**Tuning the minimum direct gap of LiInPCl (R3m) by pressure**

Which pressure gives LiInPCl (R3m) a minimum direct gap of 1.30 eV within 0.01 eV? Calculations with PBE+D3(BJ) in VASP 6.6.1 answer this. Runs are restricted to 0, 2, 4 and 8 GPa, with no intermediate settings possible.

The search begins at 0 GPa, with a result of 1.50 eV. Too high a value from the first run, made at the outermost setting, leaves one side to search. Running 4 GPa next yields 1.38 eV. The last two runs, joined by a straight line, point to about 6.7 GPa. At 8 GPa, the nearest setting available, the result is 1.30 eV. With the result this close to 1.30 eV, within the tolerance, no further runs are needed. The search took three runs.